The aim here is a minimum direct gap of 1.520 eV for Ge2CSO (Cc), to within 0.008 eV, by adjusting the biaxial strain in the (001) plane. Each trial is a calculation with PBEsol in GPAW with local orbitals. Before these calculations, each structure was relaxed with another method, PBE. It helps to keep in mind that the calculations cover just -1.5, -0.75, 0, +0.75 and +1.5 %, and nothing beyond these settings.

The first run, at 0 %, gives 1.625 eV.

That is too high, and a single run does not show which way to move, so a second run is made at +0.75 %. It gives 1.579 eV.

The last two points, joined by a straight line, suggest about +1.71 %. So the next run is at +1.5 %, the nearest setting, with a result of 1.524 eV.

This result is within the tolerance, which brings the search to an end.